Using PBEsol in SIESTA 5.4.2, we calculated the formation energy for one candidate at a time in order to find which of 11 crystals of space group P2_1 reaches 0.3833 eV/atom within 0.0900 eV/atom. For reference, the previously calculated mean nearest-neighbour distance of each candidate is given in the table.

```
candidate  mean nearest-neighbour distance (Å)
InCo2P                                  2.2373
InCo2Sb                                 2.5398
GaRu2P                                  2.3506
CoPdSi2                                 2.3830
GaFe2P                                  2.2491
SiGeN2O                                 1.7107
WMoO6                                   1.7949
InNiCuSb                                2.5818
YTaO4                                   2.0366
FeWSn2                                  2.6517
InCo2As                                 2.3744
```

In previous work on crystals of space group P2_1, crystals with a larger mean nearest-neighbour distance were found for the most part to have a higher formation energy. This observation informed the order in which candidates were examined.

The initial candidate was GaFe2P, whose formation energy came out at -0.3678 eV/atom. To raise the value, a candidate with a larger mean nearest-neighbour distance was selected. CoPdSi2, with 2.3830 Å, gave -0.5141 eV/atom. Against expectation, CoPdSi2 took the value further from the target. The mean nearest-neighbour distance therefore does not determine the outcome on its own, and the search proceeded. With the result below the target, the search moved to FeWSn2, whose mean nearest-neighbour distance is larger at 2.6517 Å, and obtained 0.3930 eV/atom. This crystal thus satisfies the target of 0.3833 eV/atom and concludes the search.